Screening crystals of space group R3m that contain nitrogen for a wanted elastic constant C11

Among 13 crystals of space group R3m that contain nitrogen, which one has an elastic constant C11 of 457 GPa, within 10 GPa? We calculate the elastic constant C11 one candidate at a time with PET-OMat-S in UPET. To start with, this is the formation energy of each candidate from earlier calculations:

| candidate | formation energy (eV/atom) |
|---|---|
| Al3CoN | −0.16 |
| CrMoCN | −0.14 |
| Sc4GaN5 | −1.40 |
| HfWCN | −0.71 |
| AlGa4Sb3N2 | 0.19 |
| GaIn4N5 | −0.03 |
| Al4As2PN | −0.47 |
| ZrTi4V2N7 | −1.54 |
| Sc2AlIn2N5 | −0.86 |
| Al4PN3 | −1.01 |
| HfVN2 | −1.17 |
| In4AsP2N | −0.03 |
| YSc2Al2N5 | −1.51 |

So, going by earlier results for crystals of space group R3m that contain nitrogen, a higher formation energy mostly means a lower elastic constant C11, and that is how the candidate is chosen.

Beginning with GaIn4N5, we get an elastic constant C11 of 218 GPa. Since that is too low, HfVN2, with a lower formation energy of −1.17 eV/atom, is next. Result: 298 GPa. We're below the target, so we pick ZrTi4V2N7, whose formation energy of −1.54 eV/atom is lower. That gives 455 GPa. So the search stops here, since this crystal is the one we were after, found after three runs.